### Choosing the biaxial strain in the (0001) plane at which Cr7W6 (R-3m) attains a required volume per atom

For Cr7W6 (R-3m), which biaxial strain in the (0001) plane gives a volume per atom of 13.63 Å³, within 0.02 Å³? We answer this with calculations in the unnamed plane-wave code, using PBE. Only the settings -1.5, -0.75, 0, +0.75 and +1.5 % are available for calculation.

A first calculation at +0.75 % yields 13.88 Å³. The current value is too high. It is known that stretching a crystal usually gives it more volume, so the appropriate next step is −0.75 %, for which the value is 13.63 Å³. The value lies inside the tolerance, so the search finishes with two runs.